To find the biaxial strain in the (001) plane that gives Si3SnO8 (Immm) a volume per atom of 8.70 Å³ (within 0.03 Å³), I ran SevenNet with SevenNet-l3i5 at several settings. We can only run it at -3, -2, -1 and 0 %.

The first run, at 0 %, gave 9.09 Å³. We are too high at this point. It is known that stretching a crystal usually gives it more volume. That points to -1 %, which gives 8.94 Å³.

From the last two runs, a linear estimate gives roughly -2.6 %. So I ran -3 %, the nearest setting. That gave 8.63 Å³. The runs at -3 % and -1 % bracket the target. Next was -2 %, in between. That gave 8.79 Å³. -3 % and -2 % are neighbours among the settings. The target of 8.70 Å³ lies between their results, but neither is within the tolerance. The closest is -3 %, with 8.63 Å³. A straight line between the two reaches the target at about -2.6 %.